Locating the biaxial strain in the (010) plane at which Si2N2O (Cmc2_1) attains a given minimum direct gap

For Si2N2O (Cmc2_1), the biaxial strain in the (010) plane is sought at which the minimum direct gap equals 7.244 eV to within 0.040 eV. The calculations employ PBE0@PBE and were run in GPAW. All calculations start from structures that had previously been relaxed with PBEsol. Calculations can be carried out only at the following settings: -4.5, -3, -1.5 and 0 %.

The initial run was made at -1.5 % and produced 7.529 eV. The value exceeds the target, but from one run it cannot be told which way to go. A second calculation at -3 % was carried out for this reason and yielded 7.788 eV.

A linear estimate from the last two results places the target at about +0.2 %. The run was made at 0 %, the closest setting available, and yielded 7.258 eV. The search is therefore complete, having required three runs in total.